For Sc2AlGaO6 (Cm), the pressure is sought at which the effective electron mass comes to 0.579 mₑ (within 0.005 mₑ). The runs use PBEsol in VASP. Runs are possible only at the following settings: 0, 4, 8 and 12 GPa.

At 0 GPa the first run gives 0.568 mₑ. An extreme setting was tried first, and its value is too low. The search therefore moves to the remaining side, starting with 8 GPa, which yields 0.618 mₑ. The target lies between the results at 0 GPa and 8 GPa, so the next run is at 4 GPa. It gives 0.593 mₑ. Result: no setting qualifies. The neighbours 0 GPa and 4 GPa bracket 0.579 mₑ without reaching the tolerance. 0 GPa is nearer, with 0.568 mₑ. On a straight line between them, 0.579 mₑ is reached at about 1.8 GPa.